## A crystal with a chosen maximum gap near the Fermi level among zinc-doped crystals

Among 11 zinc-doped crystals, we look for a crystal whose maximum gap near the Fermi level equals 1.303 eV within 0.200 eV. Each candidate is calculated in turn with PBEsol in the unnamed code.

The table below lists the change in volume per atom of each candidate from earlier calculations.

| candidate | crystal structure | defect | change in volume (%) |
|---|---|---|---|
| LiNbO3 | R3c | Zn-doped, cell of 40 atoms | 0.8 |
| SiO2 | P4_12_12 | Zn-doped, cell of 24 atoms | 2.1 |
| ZrO2 | P4_2/nmc | Zn-doped, cell of 24 atoms | -0.4 |
| K2Ag2SiGeO6 | C2 | Zn-doped, cell of 36 atoms | -0.9 |
| MgF2 | P4_2/mnm | Zn-doped, cell of 24 atoms | 0.7 |
| AlGaIn2As2P2 | Cm | Zn-doped, cell of 32 atoms | -1.8 |
| TlS | I4/mcm | Zn-doped, cell of 32 atoms | -2.9 |
| Sc2Ge2Te4Se | Cm | Zn-doped, cell of 36 atoms | -0.2 |
| BaMgF4 | Cmc2_1 | Zn-doped, cell of 24 atoms | 0.5 |
| YScAlInO6 | R3 | Zn-doped, cell of 40 atoms | 1.5 |
| Al2GaInN4 | P-42m | Zn-doped, +1% biaxial strain in the (001) plane, cell of 32 atoms | 0.5 |

The choice follows a trend from earlier results for zinc-doped crystals: those with a larger change in volume per atom mostly show a larger maximum gap near the Fermi level.

1. We start with Zn-doped TlS, whose maximum gap near the Fermi level comes out at 0.441 eV.
2. To bring the value up, we select Zn-doped AlGaIn2As2P2, whose change in volume per atom of -1.8 % is larger, and obtain 0.565 eV.
3. The value falls short of the target, and we choose Zn-doped K2Ag2SiGeO6, whose change in volume per atom is larger at -0.9 %. It gives 1.063 eV.
4. A linear estimate from the last two points suggests a change in volume per atom near -0.5 %. The closest remaining candidate is Zn-doped ZrO2, at -0.4 %, giving 3.788 eV.

Search terminated without result. From the results so far and the search rule, the sought crystal should have a change in volume per atom between -0.9 % and -0.4 %. None of the untried candidates falls in this interval. Closest value obtained: 1.063 eV, for Zn-doped K2Ag2SiGeO6.